## Finding the number of layers that gives GeS (Pnma) a target electron affinity

For GeS (Pnma), which number of layers brings the electron affinity to 3.62 eV, within 0.02 eV? Each trial is an rVV10 calculation in Quantum ESPRESSO. The available settings are 1, 2, 3 and 5 layers. There are no runs at any other setting.

The first run is at 5 layers and gives 3.69 eV.

We started at one end of the settings and landed too high. So the search continues on the only side left, with 3 layers, giving 3.62 eV.

This lies within the tolerance of the target, and the search is done.